At which strain along [010] under uniaxial stress does the density of CdPb3Te3Se (Pmmm) come to 8.54 g/cm³, within 0.01 g/cm³? The question is addressed by calculations with LDA, carried out in GPAW 26.7.0. Because the runs were restricted to -3.6, -2.4, -1.2 and 0 %, intermediate settings are not considered here.

The search begins at −2.4 %, where the result is 8.63 g/cm³.

As the result is too high and stretching a crystal usually lowers its density, the search moves to −1.2 %. That run gives 8.54 g/cm³.

With this value inside the tolerance, no further runs are needed.